## Matching a target density of states near the Fermi level within a set of crystals of space group P4/mmm

Which of 13 crystals of space group P4/mmm has a density of states near the Fermi level of 0.608 states/eV per atom, within 0.020 states/eV per atom? The density of states near the Fermi level is calculated with rSCAN in GPAW for one candidate at a time. The calculations use structures relaxed earlier with PBE.

Candidates and their known mean atomic mass:

\begin{tabular}{lr}
\hline
candidate & mean atomic mass (u) \\
\hline
MgCuBiBr & 94.18 \\
ZrNbCN & 52.54 \\
MnIr & 123.58 \\
MgCuAsBr & 60.67 \\
CoPt & 127.01 \\
NaInO & 51.27 \\
Al4CuRh & 45.73 \\
NiCu6Pt & 79.38 \\
InAuO & 109.26 \\
Co3Pt2W5 & 148.62 \\
NiPt & 126.89 \\
CuPt & 129.31 \\
MnPd & 80.68 \\
\hline
\end{tabular}

Among crystals of space group P4/mmm, a higher mean atomic mass mostly goes with a higher density of states near the Fermi level, according to earlier results. The search uses this. Starting with InAuO, the calculation gives 0.272 states/eV per atom. The value is too low. Co3Pt2W5, with a higher mean atomic mass of 148.62 u, comes next and gives 0.599 states/eV per atom. With a target of 0.608 states/eV per atom, this crystal meets the criterion, and no further crystals are needed.